The question was at which biaxial strain in the (100) plane the mean nearest-neighbour distance of MgCuP (Pnma) reaches 2.4630 Å, to within 0.0020 Å. I've tried to answer it with PBEsol calculations in VASP. We can run at -1, 0, +1 and +2 %, but not at anything in between or beyond those.

To begin with I did a run at +2 % and got 2.4758 Å.
So far the value had come out too high. As stretching a crystal usually moves its atoms apart, the sensible next step was +1 %, and that run gave 2.4633 Å.
That falls within the tolerance, so no further runs were needed.